Task: tune the pressure until SrHfO3 (cubic perovskite) has a volume per atom of 13.36 Å³, within 0.03 Å³. All runs are PET-MAD-S 1.6 in UPET 0.3.1. The available settings are limited to 0, 2, 4 and 8 GPa, and the answer must be sought among these.

Starting point 0 GPa, result 13.94 Å³.
The value so far is too high. Since pressure lowers the volume per atom, the next run uses 4 GPa, which gives 13.62 Å³.
Drawing a straight line through the last two points puts the target near 7.2 GPa. So next is 8 GPa: 13.34 Å³.
Close enough to 13.36 Å³, so we're done.